Calculations with HSE06@PBE in GPAW are used to locate the biaxial strain in the (001) plane at which Y2Tl2S3O (Pm) has a band gap of 1.93 eV, within 0.01 eV. The structures were taken from an earlier relaxation with PBEsol. Calculations are available only at -2, -1, 0, +1 and +2 %.

At 0 %, the starting point, the value is 1.90 eV. The result lies below the target. To find out which way to move, a second run is made at +2 %, giving 1.96 eV.

A linear estimate from the last two runs places the target near +1.0 %. The closest setting that can be used is +1 %, and it yields 1.93 eV. This satisfies the tolerance around the target 1.93 eV, and the search concludes after three runs.